# Searching over the pressure for a chosen volume per atom of ScGa2InO6 (P3m1)

To find the pressure at which the volume per atom of ScGa2InO6 (P3m1) comes to 11.559 Å³ (within 0.020 Å³), I ran SevenNet-0 calculations in SevenNet. As for the grid, it covers 0, 2, 4 and 6 GPa and nothing in between, since no other settings could be run.

A first run at 0 GPa yields 11.961 Å³.

The value so far is too high. Since pressure lowers the volume per atom, the next setting to try is 2 GPa, which gave 11.819 Å³.

Linearly, the last two runs point to about 5.7 GPa. I used 6 GPa, the nearest setting, and got 11.558 Å³.

That is within tolerance of the target, so the search stops here.